The aim is to find the pressure at which ZrH2 (I4/mmm) has a lattice parameter c of 4.139 Å, to within 0.009 Å. Each trial setting is calculated with PBEsol using Quantum ESPRESSO 7.5. Runs are available at 0, 4, 8 and 12 GPa and at no other settings.

The first run, at 0 GPa, gives 4.311 Å. The value obtained so far is too high. Since pressure usually shortens the lattice parameters, the next run uses 8 GPa, which gives 4.188 Å. The linear estimate from the last two runs is about 11.2 GPa. The nearest setting we can use is 12 GPa, and it gives 4.134 Å. That is within the tolerance, and the search stops here, after three runs in total.